At which biaxial strain in the (001) plane does the density of ZrTiN2 (P4/mmm) reach 6.54 g/cm³, within 0.02 g/cm³? We answer this with PBE calculations in Quantum ESPRESSO. The available settings are -2.4, -1.2, 0, +1.2 and +2.4 %. Runs at any other setting are not possible.

At 0 %, the first run gives 6.30 g/cm³. So far the result is too low. Because stretching a crystal usually lowers its density, the next setting is -2.4 %. It gives 6.54 g/cm³. That is within the tolerance, so the search stops here.